Among 14 crystals that contain zinc, one is sought whose mean nearest-neighbour distance lies within 0.030 Å of 2.789 Å. Each candidate is calculated in turn with SevenNet-l3i5 in SevenNet 0.13.0. The candidates with their known mean atomic mass are as follows.

```
candidate          mean atomic mass (u)
SrZnF4 (P4/mmm)                    38.2
Sc3Zn2AlO8 (R-3m)                  30.0
Zn3CdS4 (P-43m)                    54.6
Mg2ZnSnO4 (I4mm)                   37.1
MgZn2CdS4 (Amm2)                   49.5
ZnCd2Te3 (I-4m2)                  112.2
ZnCdSe2 (R3m)                      83.9
Na2ZnO2 (P2_1/c)                   28.7
Zn2SeS (P6_3mc)                    60.4
Zn2SiO4 (spinel)                   31.8
MgZn2CdO4 (P1)                     41.4
Zn4Te2SeS (Amm2)                   78.5
MgZnHgSe3 (P3m1)                   87.9
MnZnTe2 (P312)                     93.9
```

Earlier work on crystals that contain zinc shows that a higher mean atomic mass is mostly found together with a larger mean nearest-neighbour distance, and this is used to direct the search.

1. The first candidate is Zn4Te2SeS, and its mean nearest-neighbour distance comes out at 2.495 Å.
2. The result falls short of the target. The next candidate therefore has a higher mean atomic mass: ZnCd2Te3 (112.2 u), which gives 2.783 Å.

The crystal sought has thus been found, and the search is complete.